Finding the pressure that gives CaHfO3 (cubic perovskite) a target band gap

Using VASP 6.6.1 at the rVV10 level, we searched for the pressure giving CaHfO3 (cubic perovskite) a band gap of 3.695 eV, within 0.007 eV. Relaxation of the structures had been done with PBE ahead of these runs. We can carry out calculations at 0, 2, 4, 6 and 8 GPa, and at no other settings.

The run at 0 GPa comes out at 3.589 eV.
Starting from an extreme setting gave a value below the target. That leaves only the settings on one side, and 4 GPa comes next, at 3.693 eV.
This is close enough to 3.695 eV, and the search ends after two runs.